The aim is an effective hole mass of 1.963 mₑ for CsO (Immm), within 0.030 mₑ, and the strain along [001] under uniaxial stress needed for it is determined by calculation (GLLB-SC, GPAW). Before the values were calculated, the structures were relaxed with PBEsol. Calculations can be carried out only at the following settings: 0, +1, +2 and +3 %.

A first run was made at 0 %, giving 1.658 mₑ.

Since the first run, at an extreme setting, gave a value that was too low, the settings on one side only are left. The next run is made with +2 %, giving 1.978 mₑ.

As the target is reached within the tolerance, the search is stopped. Two runs were made in all.